Adjusting biaxial strain in the (001) plane to reach a chosen density in ZrHfTiN3 (C2/m)

Aim of this series: the biaxial strain in the (001) plane giving ZrHfTiN3 (C2/m) a density of 8.942 g/cm³ within 0.008 g/cm³, found from runs with PET-OMat-S in UPET 0.3.1. We could run the calculations at -0.5, 0, +0.5 and +1 %, and at no other settings.

A first calculation at 0 % gave 8.889 g/cm³.

The value so far was too low. Since stretching a crystal usually lowers its density, the next run used −0.5 %, on the side this pointed to, and gave 8.947 g/cm³.

This result was close enough to the target of 8.942 g/cm³, within the tolerance, and the search was finished.

By interpolation between the runs, the setting for exactly 8.942 g/cm³ was about −0.457 %.